Here the search is over 13 crystals that contain silicon for a minimum direct gap of 3.37 eV, allowing 0.10 eV. The calculations are done one at a time with revTPSS in VASP 6.6.1. Before these calculations, the structures had been relaxed with a different method, LDA. Here is the mean atomic mass of every candidate, which is already available.

| candidate | mean atomic mass (u) |
|---|---|
| Hf2SiN4 (Pm) | 63 |
| La2Si3O9 (P6_3/m) | 36 |
| Hf3Si3N8 (R3) | 52 |
| Ge2SiN4 (Pm) | 33 |
| Zn2SiGeN4 (P2_1) | 36 |
| Si3Ge3N8 (R3) | 30 |
| Lu2Si3O9 (P6_3/mcm) | 41 |
| Zr2SiN4 (Pm) | 38 |
| HfSi3O8 (P3m1) | 33 |
| SnSiO4 (C2) | 35 |
| SiGeSn2N4 (Pmc2_1) | 49 |
| Si3GeO8 (P3m1) | 24 |
| Mg2SiGeN4 (P2_1) | 26 |

In crystals that contain silicon, the mean atomic mass and minimum direct gap have tended to move in opposite directions in earlier results: a higher mean atomic mass mostly means a smaller minimum direct gap. That guides the search.

1. For the first calculation I took Zn2SiGeN4. The result is 2.73 eV.
2. That is too low, so the next candidate should have a lower mean atomic mass: Si3Ge3N8, with 30 u. It gives 3.41 eV.

So this is the one, and the search ends after two runs.